Which of 11 crystals that contain magnesium has a density of 2.9 g/cm³, within 0.1 g/cm³? The candidates were calculated one at a time with SevenNet-0 in SevenNet to answer this.

For every candidate, the table below gives the mean atomic mass, which was known beforehand.

```
candidate	structure	mean atomic mass (u)
Mg3N2	R-3c	20
MgCu3O4	P3m1	35
MgNi2Sn	Heusler	65
MgZnCo2F10	C2	28
Mg4Cd3O7	Imm2	39
BaCaMg2Zn2	Amm2	59
Mg2ZnO3	I4/mmm	27
LiMgPO4	Pnma	18
MgZn5Se3S3	P3m1	57
Mg2CdCu	Heusler	56
MgSiO3	Cmcm	20
```

For crystals that contain magnesium, previous results indicate that the density is mostly higher when the mean atomic mass is higher, and the search made use of this.

The first calculation, for Mg2ZnO3, gives a density of 4.6 g/cm³.

Being too high, the result leads to LiMgPO4, a candidate with a lower mean atomic mass of 18 u. Its calculation gives 2.9 g/cm³.

The value is close enough to 2.9 g/cm³ to identify this crystal as the one sought, after two runs.